Among 10 crystals of space group Cm, one with a band gap of 1.71 eV, within 0.07 eV, is sought. Candidates are calculated one at a time with LDA in FLEUR. Before these calculations, each structure was relaxed with PBEsol.

Each candidate's mean atomic mass is known beforehand and listed below.

```json
[
  {"candidate": "ScAlN2", "mean atomic mass (u)": 24.99},
  {"candidate": "AgSnSb3", "mean atomic mass (u)": 118.37},
  {"candidate": "YScGaN3", "mean atomic mass (u)": 40.93},
  {"candidate": "Al2GaInN4", "mean atomic mass (u)": 36.82},
  {"candidate": "GaInN2", "mean atomic mass (u)": 53.14},
  {"candidate": "Zn3SnO4", "mean atomic mass (u)": 47.36},
  {"candidate": "Ga2InP3", "mean atomic mass (u)": 57.86},
  {"candidate": "CdHg3Te4", "mean atomic mass (u)": 153.07},
  {"candidate": "YAl4GaN6", "mean atomic mass (u)": 29.22},
  {"candidate": "Y2Sc2InN5", "mean atomic mass (u)": 45.26}
]
```

For crystals of space group Cm, earlier results link a higher mean atomic mass mostly to a smaller band gap. The search uses this to choose candidates.

The search starts with YAl4GaN6, whose band gap comes out as 2.75 eV.

Since the value is too high, the search moves to a higher mean atomic mass: Ga2InP3 (57.86 u), giving 0.97 eV.

By a straight line through the last two results, the target lies at a mean atomic mass of about 45.95 u. Y2Sc2InN5 (45.26 u) is nearest and yields 0.66 eV.

The result for Y2Sc2InN5 moved away from the target, against the rule of thumb, so mean atomic mass is not all that counts. The search goes on. Since the value is too low, the search moves to a lower mean atomic mass: Al2GaInN4 (36.82 u), giving 1.75 eV.

This crystal meets the target 1.71 eV within the tolerance and ends the search after four runs.